The aim is the biaxial strain in the (110) plane at which TiSiC2 (P-4m2) has a density of 3.576 g/cm³, to within 0.005 g/cm³. Calculations use rSCAN in VASP 6.6.1. The choice is limited to -2, -1, 0, +1 and +2 %, since calculations are possible at these settings and at no others.

At 0 %, the first calculation gives 3.545 g/cm³.

It is known that stretching a crystal usually lowers its density. Because the current value is too low, the next run used −1 % and obtained 3.573 g/cm³.

This meets the target. The answer is −1 %, with 3.573 g/cm³, found in two runs.